Finding a crystal with a set band gap among crystals of four elements

This search covers 12 crystals of four elements. It looks for a band gap of 6.70 eV, within 0.20 eV. Each run is an mBJ calculation in VASP for a single candidate. Before these calculations, all structures were relaxed with PBEsol. The candidates and their known mean atomic masses are as follows.

| candidate | mean atomic mass (u) |
|---|---|
| Sr3TiMoO8 (R3m) | 41.1 |
| Al4SbAs2P (P-42m) | 51.3 |
| ScAl2InO6 (I-42m) | 31.0 |
| ZrHfPb2O6 (I4/m) | 78.0 |
| In4SbAs2P (Pmm2) | 95.2 |
| Y6ScAlN8 (C2/m) | 44.8 |
| Na2NbBiO6 (R3) | 44.4 |
| Li2AlGaO4 (C2/m) | 21.8 |
| ZnIn4CdO8 (F-43m) | 54.6 |
| Al2GaInO6 (R32) | 33.5 |
| SrCeAlO4 (I4mm) | 45.5 |
| AlGaIn2Sb4 (P-4m2) | 101.7 |

For crystals of four elements, earlier results link the mean atomic mass to the band gap. A higher mean atomic mass mostly means a smaller band gap. Candidates are chosen accordingly.

The first candidate is Al4SbAs2P. Its band gap comes out as 1.31 eV. Since the value is too low, Li2AlGaO4 follows. Its mean atomic mass of 21.8 u is lower. The calculation gives 6.71 eV. This crystal is the one sought. The search ends after two runs.